**Searching crystals of three elements for a given volume per atom**

The aim is to find, among 11 crystals of three elements, a crystal with a volume per atom of 27.077 Å³ within 0.600 Å³. Candidates are calculated one after another with PBE in VASP. Each candidate is listed here with its mean atomic mass, which needs no new calculation.

```
candidate     structure  mean atomic mass (u)
La7Mn2Al         P4/mbm                110.92
LaMn12Be          Fm-3c                 57.66
MnRuO3              R3c                 40.80
Co2CuTe4         spinel                 98.83
MgMnTe2           P-3m1                 83.61
ZrMnSi           Pmc2_1                 58.08
Hf2TiN3            C2/c                 74.48
TiSi3O8              C2                 21.68
Ag2IBr           P4/nmm                105.64
TiCoSb     half-Heusler                 76.19
SrFe5P3            Cmcm                 51.09
```

Earlier results for crystals of three elements show that those with a higher mean atomic mass mostly have a larger volume per atom. This guides the choice of candidates.

1. We start with MnRuO3, which gives 10.379 Å³.
2. Too low. A higher mean atomic mass should help, so Ag2IBr (105.64 u) comes next and yields 27.162 Å³.

This crystal meets the target within the tolerance, which ends the search after two runs.